In this part we want to find the strain along [100] under uniaxial stress at which the volume per atom of MgV2O6 (C2/m) reaches 13.079 Å³, within 0.020 Å³. To answer this we ran calculations with PET-MAD-S 1.6 in UPET 0.3.1. The calculations could be done at -1.6, -0.8, 0, +0.8 and +1.6 % only.

The run at 0 % comes out at 13.247 Å³. Our current value is too high. From physics we expect that stretching a crystal usually gives it more volume. Following that, we chose −0.8 %, and it gave 13.172 Å³. A linear estimate based on the last two runs gives about −1.79 %. We ran −1.6 %, as close to that as possible, and obtained 13.081 Å³. This is close enough to 13.079 Å³, and we are done after three runs.